Target lattice parameter c for ZnO (wurtzite): search over share of Zn replaced by Te

This search targets a lattice parameter c of 5.4742 Å, within 0.0400 Å, for ZnO (wurtzite), varying the share of Zn replaced by Te. All runs use r2SCAN in the unnamed plane-wave code. Calculations are available only at the following settings: 0, 5.56, 12.5 and 25 %.

The first run, at 25 %, gives 5.9238 Å.
The first run used the extreme setting at one end of the available range, and its value was already too high. Only settings on one side of it could therefore bring the value down, and the next run used 5.56 %, which gave 5.3096 Å.
The linear estimate from the last two runs is about 10.8 %. The run is made at 12.5 %, the nearest available setting, and gives 5.5022 Å.
The result agrees with the target of 5.4742 Å within the tolerance, so no further runs were made.